## Tuning the minimum direct gap of CaSnB2O6 (R-3) by pressure

The task is to find the pressure that brings the minimum direct gap of CaSnB2O6 (R-3) to 4.534 eV within 0.030 eV. To this end, calculations were performed with PBEsol in VASP. Runs are possible at 0, 3, 6 and 12 GPa and at no other settings.

The initial run was made at 3 GPa and produced 4.403 eV. The value falls short of the target, but from one run it cannot be told which way to go. A second calculation at 6 GPa was carried out for this reason and yielded 4.552 eV.

This value agrees with the target of 4.534 eV within the tolerance, and the search ends here. Between the runs, an interpolation places the exact value of 4.534 eV at about 5.64 GPa.